The question was at which pressure the mean nearest-neighbour distance of Mn4FeCo4Ni4Cu3 (I4mm) comes to 2.427 Å, within 0.002 Å. I answered it by calculations with PBE in the unnamed plane-wave code. Only the settings 0, 2.5, 5 and 10 GPa can be run, and no values in between.

The first run, at 2.5 GPa, gave 2.436 Å. With the result too high, I relied on the fact that pressure usually brings the atoms closer together. That points towards 10 GPa, which gave 2.409 Å.

On a straight line through the two latest runs, the target falls at about 5.0 GPa. The run at 5 GPa, the closest available, gave 2.426 Å. As this is within the tolerance, no further runs were needed. The search took three runs in total.

The runs described above are listed below in the order in which they were made.

| pressure (GPa) | mean nearest-neighbour distance (Å) |
|---|---|
| 2.5 | 2.436 |
| 10 | 2.409 |
| 5 | 2.426 |